## Dependence of the in-plane stress of ZnSiN2 (R3m) on biaxial strain in the (0001) plane

Target: an in-plane stress of -5.836 GPa for ZnSiN2 (R3m), to within 0.600 GPa. Variable: biaxial strain in the (0001) plane. Calculations: PBE+D3(BJ), Quantum ESPRESSO. Calculations are available only at -1.5, -0.75, +0.75 and +1.5 %.

At -0.75 %, the calculation yields -3.024 GPa. The result is too high. The next setting, -1.5 %, was taken on the side indicated by the fact that more stretching needs more tensile stress. It gave -6.196 GPa. This is within the tolerance of the target, and the search ends.